# A crystal with the chosen density among crystals of two elements

Of 13 crystals of two elements, I want the one whose density is 8.0 g/cm³, within 0.3 g/cm³. Calculations with PBE in VASP are done for one candidate at a time.

The candidates and their known mean atomic masses are:

```json
[
  {"candidate": "Cs3In", "structure": "I4/mmm", "mean atomic mass (u)": 128},
  {"candidate": "AgCl", "structure": "zinc blende", "mean atomic mass (u)": 72},
  {"candidate": "RuSi6", "structure": "P-3m1", "mean atomic mass (u)": 39},
  {"candidate": "TaSi3", "structure": "Fm-3m", "mean atomic mass (u)": 66},
  {"candidate": "Hf2H", "structure": "F-43m", "mean atomic mass (u)": 119},
  {"candidate": "Si2Ge", "structure": "cubic Laves", "mean atomic mass (u)": 43},
  {"candidate": "Be4S", "structure": "Cm", "mean atomic mass (u)": 14},
  {"candidate": "Hf3Cu", "structure": "ReO3 type", "mean atomic mass (u)": 150},
  {"candidate": "Na2H", "structure": "F222", "mean atomic mass (u)": 16},
  {"candidate": "Cu2H", "structure": "I4_1/amd", "mean atomic mass (u)": 43},
  {"candidate": "Ta5Ga3", "structure": "P6_3/mcm", "mean atomic mass (u)": 139},
  {"candidate": "CsTl2", "structure": "rutile", "mean atomic mass (u)": 181},
  {"candidate": "Si5Se", "structure": "P4/mmm", "mean atomic mass (u)": 37}
]
```

Earlier results for crystals of two elements show that those with a higher mean atomic mass mostly have a higher density. This guides the choice of the next candidate.

Starting with Ta5Ga3, the density is 13.5 g/cm³. The result is above the target. I turn to a crystal with a lower mean atomic mass, Cu2H (43 u), which gives 7.9 g/cm³. With this, the crystal that meets the target of 8.0 g/cm³ is found, and the search ends.